I looked for one of 12 crystals that contain tantalum with a Young's modulus of 246.1 GPa within 10.0 GPa, calculating the candidates one by one with PET-MAD-S 1.6 in UPET 0.3.1.

Earlier calculations already give us the volume per atom for every candidate, listed here:

```
candidate	structure	volume per atom (Å³)
Ta2Ga3	P4/m	15.97
TaNbC2	Imma	11.21
Ta2WN3	P-6m2	10.55
TaMoN2	Pnnm	10.42
Ta3Nb3C2N	P3	13.75
K2TaVO6	P4/mmm	11.89
Ta4NbMoC6	Cm	11.03
TiTaAl6	P-6m2	15.60
Hf2TaSi3C6	P3m1	12.79
TiTaSi2	Immm	14.98
TaMo2CN2	P3m1	10.49
HfTa2NbC4	I4/mmm	11.39
```

Past results for crystals that contain tantalum show the volume per atom and Young's modulus moving in opposite directions for the most part, with a larger volume per atom generally meaning a lower Young's modulus. That shaped the order of the search.

I started with K2TaVO6, which came out at 315.5 GPa.

With the result too high, I turned to Ta3Nb3C2N, which has a larger volume per atom (13.75 Å³), and obtained 261.9 GPa.

Going by a straight line through the last two results, the target should lie at a volume per atom near 14.30 Å³. I chose TiTaSi2 (14.98 Å³), the closest of those not yet tried, and got 189.1 GPa.

No luck, I'm sorry to say. The search is done, and whilst the results and the guiding rule suggest a volume per atom somewhere from 13.75 Å³ to 14.98 Å³, there isn't an untried candidate within those bounds. Of everything tested, Ta3Nb3C2N came nearest, at 261.9 GPa.